The target was an ionisation energy of 5.201 eV, within 0.030 eV, among 10 films with (110) faces that contain phosphorus. Each candidate was calculated separately with PBE in GPAW. Values of the mean nearest-neighbour distance, taken from earlier calculations, were available for all candidates and are listed below.

```
candidate           crystal structure                    film  mean nearest-neighbour distance (Å)
B2SbP(110)                          –   8 Å, P at the surface                                 2.05
In2SbP(110)                         –   9 Å, P at the surface                                 2.67
Al3PN2(110)                    Cmc2_1                  10.1 Å                                 1.96
BP(110)                   zinc blende                   9.5 Å                                 1.93
InP(110)                  zinc blende                  12.6 Å                                 2.55
Sr3Ca6BiAs2P3(110)                  –  9 Å, As at the surface                                 2.89
Al5As3P2(110)                       –  10 Å, P at the surface                                 2.41
AlP(110)                  zinc blende                  15.5 Å                                 2.37
Al3As2P(110)                        –  12 Å, P at the surface                                 2.41
Ge6P2N4O3(110)                      –   9 Å, P at the surface                                 1.86
```

Earlier results for films with (110) faces that contain phosphorus had shown that those with a larger mean nearest-neighbour distance mostly had a lower ionisation energy. This guided the choice of candidates.

Al3As2P(110) was calculated first and gave 5.314 eV. The result exceeded the target, and InP(110), whose mean nearest-neighbour distance was 2.55 Å, was chosen for its larger mean nearest-neighbour distance. It gave 5.193 eV. This crystal met the tolerance, and the search stopped after two runs.